## The pressure at which AlB3N4 (Pmm2) reaches a given band gap

At what pressure does the band gap of AlB3N4 (Pmm2) come to 2.144 eV, within 0.020 eV? This is answered by calculations with PBEsol+D3(BJ), carried out in GPAW 26.7.0. All crystal structures in this set come from an earlier relaxation with PBE+D3(BJ). Calculations exist at 0, 1.5, 3 and 4.5 GPa. Settings in between were not run.

At 0 GPa, the first calculation gives 2.393 eV. The first run used a setting at one end of the available range, and its value came out too high. Only settings on one side of it remain, so the next run uses 3 GPa. It gives 2.152 eV. The result is within the tolerance, so the search stops here.